To find which of 14 cobalt-doped crystals reaches a substitution energy of 1.77 eV (within 0.20 eV), candidates were run one by one with PBEsol in the unnamed code.

Known values of the distance to the site's neighbours, from earlier calculations, are as follows.

| candidate | crystal structure | defect | mean distance to neighbours (Å) |
|---|---|---|---|
| NbAl5Ni2 | I4/mmm | Co-doped, cell of 32 atoms | 2.56 |
| ZnS | P6_3mc | Co-doped, cell of 32 atoms | 2.26 |
| CrMo3N4 | P-3m1 | Co-doped, cell of 32 atoms | 2.09 |
| FeGe2 | I4/mcm | Co-doped, cell of 24 atoms | 2.49 |
| BaFeO3 | P6_3/mmc | Co-doped, cell of 30 atoms | 1.89 |
| AlCu3Pt4 | I4/mmm | Co-doped, cell of 32 atoms | 2.63 |
| NaTiO2 | R3m | Co-doped, cell of 28 atoms | 2.16 |
| Mg2Al3GaO8 | R-3m | Co-doped, cell of 28 atoms | 1.93 |
| FeNiPt2 | P4/mmm | Co-doped, cell of 32 atoms | 2.65 |
| Ni5Pd | C2/m | Co-doped, cell of 36 atoms | 2.52 |
| Hf2Mn | Fd-3m | Co-doped, cell of 24 atoms | 2.83 |
| AlAgO2 | P6_3/mmc | Co-doped, cell of 32 atoms | 1.92 |
| NiMoP | P-62m | Co-doped, cell of 27 atoms | 2.55 |
| In2Pt | antifluorite | Co-doped, cell of 24 atoms | 2.65 |

Earlier results for cobalt-doped crystals show that those with a larger distance to the site's neighbours mostly have a lower substitution energy. This guides the choice of candidates.

Run 1: Co-doped FeGe2, with -0.09 eV.

With the result too low, the search moves to Co-doped NaTiO2, whose distance to the site's neighbours is 2.16 Å, a smaller value. It yields 3.46 eV.

A straight line through the last two results puts the target at a distance to the site's neighbours of about 2.32 Å. Of the remaining candidates, Co-doped ZnS comes nearest (2.26 Å), and it gives 1.68 eV.

This is the crystal the search was looking for, so it ends here.